## Tuning the lattice thermal conductivity at 300 K of GaN (wurtzite) by varying the pressure

Here it is shown how the pressure can be found at which the lattice thermal conductivity at 300 K of GaN (wurtzite) equals 294.41 W/(m K) to within 4.00 W/(m K). Each run is a calculation with PBEsol in VASP. The choice of settings is limited, since a run can be set up only at 0, 4, 8 and 12 GPa.

To begin with, a calculation is made at 0 GPa. It gives 222.22 W/(m K). The first run was made at an end of the range, and the value obtained was too low. Only the settings on one side therefore remain, so 4 GPa is tried next. It gives 251.21 W/(m K). Moving in the same direction as before, the next run is made at 8 GPa. This is done because the last step went the right way but not far enough. It gives 276.65 W/(m K). If a straight line is drawn through the last two results, the target is reached at about 10.8 GPa. The run is made at the nearest available setting, 12 GPa, and gives 295.37 W/(m K). This is within the tolerance, so the search is complete.

A complete list of the runs, in the order in which they were made, is given below.

| pressure (GPa) | lattice thermal conductivity at 300 K (W/(m K)) |
|---|---|
| 0 | 222.22 |
| 4 | 251.21 |
| 8 | 276.65 |
| 12 | 295.37 |